Which biaxial strain in the (001) plane gives YSe (rock salt) a Fermi velocity of 8.77 ×10⁵ m/s, to within 0.02 ×10⁵ m/s? This is determined by calculations with PBEsol in GPAW 26.7.0. Calculations are limited to -3, -2, -1 and 0 %.

The first run, at −3 %, gives 8.88 ×10⁵ m/s.

The value from the first run, taken at a range limit, exceeds the target. The search continues on the one open side with −1 %, which gives 8.66 ×10⁵ m/s.

From the last two runs, a linear estimate gives roughly −2.0 %. The closest setting that can be used is −2 %. It yields 8.77 ×10⁵ m/s.

−2 % is the answer, with a result of 8.77 ×10⁵ m/s.